### Finding the biaxial strain in the (001) plane at which ZnCdP2S6 (C2) reaches a target volume per atom

Here is how I found the biaxial strain in the (001) plane at which ZnCdP2S6 (C2) has a volume per atom of 20.8 Å³, to within 0.1 Å³. All runs were done with PBE+D3(BJ) in VASP. The settings open to us are -2, -1, 0, +1 and +2 %, and no other values can be run.

My starting point was -2 %, and the result there was 19.8 Å³. Since the value was too low and stretching a crystal usually gives it more volume, the sensible next step was 0 %. It gave 20.4 Å³. The last two runs, joined by a straight line, point to about +1.3 %. I ran the nearest setting available, +1 %, which came out at 20.7 Å³. Since this lies within the tolerance, the search was complete after three runs.

All of the runs described so far are listed below, from first to last.

```
strain (%)  volume per atom (Å³)
-2                          19.8
0                           20.4
1                           20.7
```